# Finding the strain along [010] under uniaxial stress that gives Al8SbAs7 (Pm) a target density

The density of Al8SbAs7 (Pm) should come to 3.829 g/cm³, within 0.004 g/cm³. Runs with PBEsol in VASP search for the strain along [010] under uniaxial stress that gives it. Settings are limited to -2.4, -1.2, 0, +1.2 and +2.4 %.

Starting at 0 % gives 3.784 g/cm³. Because stretching a crystal usually lowers its density, a value that is too low points to −2.4 % as the next setting. It gives 3.831 g/cm³. The target, 3.829 g/cm³, is reached within tolerance, so the search ends here after two runs. An interpolation between runs gives about −2.30 % for exactly 3.829 g/cm³.